## Li2TaNbO6 (C2): the strain along [010] under uniaxial stress that gives the wanted volume per atom

For Li2TaNbO6 (C2), the strain along [010] under uniaxial stress giving a volume per atom of 12.051 Å³ (within 0.020 Å³) is determined by a series of PBEsol runs in VASP. Calculations are available for -2, -1, 0, +1 and +2 % only.

A first run at 0 % gives 11.911 Å³.

The result is too low, and stretching a crystal usually gives it more volume. The next setting is therefore +2 %, for which 12.107 Å³ is obtained.

From the last two runs, a straight line suggests about +1.4 %. The closest setting available is +1 %, which yields 12.008 Å³.

Neither +1 % nor +2 %, adjacent among the available settings, gives a result within the tolerance, although the target of 12.051 Å³ lies between them. The closest result, 12.008 Å³, is obtained for +1 %. The target would be reached at about +1.4 % on a linear estimate.